Which of 12 crystals that contain tantalum has a Young's modulus within 10 GPa of 212 GPa? Candidates are calculated one by one with PET-OMat-S in UPET.

For each candidate, the formation energy from earlier calculations is given below.

\begin{tabular}{lrr}
\hline
candidate & structure & formation energy (eV/atom) \\
\hline
TiTaSiGe & Pmmn & -0.336 \\
TaNb2CN2 & Amm2 & -0.915 \\
TaMnSi & P-62m & -0.582 \\
TaAl3 & I4/mmm & -0.322 \\
TiTaRe2 & P4mm & -0.225 \\
Ta2WMoSi8 & Cmm2 & -0.397 \\
TaNi6Si4 & P-6m2 & -0.524 \\
TaAl2Ag & I4/mmm & 0.121 \\
Ti2TaWN2 & P4mm & -0.560 \\
TaNbPt6 & P4/mmm & -0.559 \\
Ta3NbN4 & Pmm2 & -1.185 \\
Ta2MnCrW2 & C2/m & -0.047 \\
\hline
\end{tabular}

The candidates are crystals that contain tantalum. For such crystals that contain tantalum, earlier results link a higher formation energy with a lower Young's modulus in most cases. The choice relies on this link.

1. For the first candidate, Ta2WMoSi8, the Young's modulus comes out as 340 GPa.
2. The result is too high, so the next candidate has a higher formation energy: TaAl2Ag, at 0.121 eV/atom. It gives 118 GPa.
3. On a linear estimate, the target corresponds to a formation energy of about −0.098 eV/atom. Among the candidates not yet tried, Ta2MnCrW2 is closest with −0.047 eV/atom. Its result is 210 GPa.

The result matches the target of 212 GPa within the tolerance, so this crystal is the one sought.